The goal is the biaxial strain in the (10-10) plane at which BaSi2 (CdI2 type) has an in-plane stress of −1.61 GPa, to within 0.20 GPa. Each run uses r2SCAN+rVV10+SOC in the unnamed plane-wave code. Runs are possible only at -1.5, -0.75, +0.75 and +1.5 %.

At +1.5 %, the result is 1.42 GPa.

Current value: too high. Because more stretching needs more tensile stress, we move to −0.75 %. Result: −0.75 GPa.

A straight line through the last two runs reaches the target near −1.64 %. The nearest available setting is −1.5 %, which gives −1.59 GPa.

Close enough to the target of −1.61 GPa. The search ends after three runs.